### BaSrHf2O6 (P4/mmm): finding the strain along [100] under uniaxial stress that gives the wanted density

For BaSrHf2O6 (P4/mmm), which strain along [100] under uniaxial stress gives a density of 7.95 g/cm³? A result within 0.01 g/cm³ counts. We find out with AM05 in SIESTA. The calculations can be done at -0.8, 0, +0.8 and +1.6 %. No other settings are available.

The first run, at 0 %, gives 7.99 g/cm³. With the value too high, we look to what we know: stretching a crystal usually lowers its density. This points to +1.6 %, which gives 7.90 g/cm³. Draw a straight line through the last two results. It hits the target near +0.71 %. We run at +0.8 %, the closest setting we have, and get 7.95 g/cm³. The search ends here, after three runs, since this result meets the target within the tolerance.